Task: find the share of Ni replaced by Pt that brings the lattice parameter a of Hf2CoNi3Si4 (Cm) to 11.034 Å. The result may deviate by 0.030 Å. We compute with PET-OMat-S in UPET. The available settings are 0, 33.3, 66.7 and 100 %. No others can be used.

The first run is at 66.7 %. It gives 10.946 Å.

The result falls short of the target. We need a second point to see the trend. At 0 %, the value is 10.477 Å.

The step made things worse. We go the other way, to 100 %. This gives 11.039 Å.

This is within the tolerance. The search ends.